The aim is to find the share of In replaced by Al at which SrLiIn3P4 (P-43m) has a formation energy of -0.527 eV/atom, to within 0.006 eV/atom. Each run uses PBEsol in GPAW. Calculations are available only at 0, 33.3, 66.7 and 100 %.

A first calculation at 33.3 % yields -0.456 eV/atom. This is too high, and one run does not show which direction to take. A second run at 100 % gives -0.530 eV/atom. With the target at -0.527 eV/atom, the result falls within the tolerance. The search therefore stops. By interpolation between the runs, the value of exactly -0.527 eV/atom falls at about 97.3 %.